## Screening crystals that contain oxygen for a chosen density

Which of 11 crystals that contain oxygen has a density of 8.9 g/cm³, within 0.2 g/cm³? I calculated the density with PBEsol in Quantum ESPRESSO 7.5, one candidate at a time. Below, each candidate is listed with its known mean atomic mass.

```
candidate	structure	mean atomic mass (u)
Al2Cd3O6	R3m	44.3
ZrHfSi2O8	Pmm2	37.8
Pb3O4	P4_2/mbc	97.9
Ba2PbO4	I4/mmm	78.0
TiO2	Pbca	26.6
Co2SiO4	spinel	30.0
Zr2HfNbO8	P-4m2	48.5
Ca3MgO4	Pm-3m	26.1
BaLaFe2O6	Fm-3m	48.4
ZrHfO4	P-4m2	55.6
InIrO4	I4_1md	61.8
```

Among crystals that contain oxygen, earlier results show that those with a higher mean atomic mass mostly have a higher density. I used this to guide the choice. For the first candidate, Al2Cd3O6, the density is 5.9 g/cm³. The result lies below the target, so the next candidate was Pb3O4, with a higher mean atomic mass of 97.9 u. Its result is 8.8 g/cm³. So this is the crystal that the search was meant to find, reached after two runs.